Finding a crystal with a chosen formation energy among crystals of three elements

The task is to find, among 13 crystals of three elements, a crystal whose formation energy is −0.4210 eV/atom within 0.1000 eV/atom. The calculations use MACE-MPA-0 in MACE 0.3.16. They are done one candidate at a time. For each candidate, earlier calculations provide the mean nearest-neighbour distance. These values are collected below.

```
candidate         mean nearest-neighbour distance (Å)
GaAl3N4 (Amm2)                                  1.893
Mg5ZnO6 (Cmmm)                                  2.124
Al4NiPt3 (R3)                                   2.527
Zn2CoTe3 (Imm2)                                 2.592
Mn2AlB (Pmn2_1)                                 2.099
Si3Ge6Sn (Cm)                                   2.433
KCu4O3 (P4/mmm)                                 2.197
Al2CoRu (I4mm)                                  2.518
VGe3S8 (Immm)                                   2.348
ZrSi2N4 (I-42d)                                 1.803
Sn2SeS (Pmmn)                                   2.936
TiSi3O8 (Fmm2)                                  1.637
TaCo2W2 (I4/mmm)                                2.571
```

Earlier results on crystals of three elements help here. Where the mean nearest-neighbour distance is larger, the formation energy is mostly higher. The next candidate is chosen on this basis.

Starting with TaCo2W2, we obtain 0.0900 eV/atom. The last result is too high. So the next candidate has a smaller mean nearest-neighbour distance: VGe3S8, at 2.348 Å. It gives −0.1770 eV/atom. Drawing a straight line through the last two results gives about 2.144 Å for the mean nearest-neighbour distance. Of those left, Mg5ZnO6 (2.124 Å) is nearest: −2.6045 eV/atom. The last result is too low. So the next candidate has a larger mean nearest-neighbour distance: KCu4O3, at 2.197 Å. It gives −0.4990 eV/atom. This crystal is the one sought. The search took four runs.